Question: which of these 9 crystals that contain calcium reaches a formation energy of −3.5453 eV/atom, within 0.1000 eV/atom? We answer it with PBEsol in VASP 6.6.1, one candidate per run. Earlier calculations provide one more number per candidate, the volume per atom. See the table.

| candidate | volume per atom (Å³) |
|---|---|
| Ca3V2O8 (C2/m) | 12.842 |
| Sr2Ca2AsPBr2 (I4/mmm) | 27.850 |
| CaZnF4 (Cmmm) | 13.597 |
| CaCl2 (Pnma) | 22.353 |
| CaLiAlF6 (P312) | 11.594 |
| Ca2BrCl3 (Pm) | 28.464 |
| Ca3Mg5C16 (Fmmm) | 14.257 |
| Ca4GeBr4 (P-43m) | 34.499 |
| CaHfCd4Sb4 (P2/m) | 26.178 |

Which candidate comes next? For crystals that contain calcium, earlier results help. A larger volume per atom there mostly means a higher formation energy.

1. For Ca3V2O8, the first candidate, the formation energy is −2.9164 eV/atom.
2. This is too high. So we pick a crystal with a smaller volume per atom: CaLiAlF6, with 11.594 Å³. It gives −3.6063 eV/atom.

The search ends here, after two runs. This is the crystal we looked for.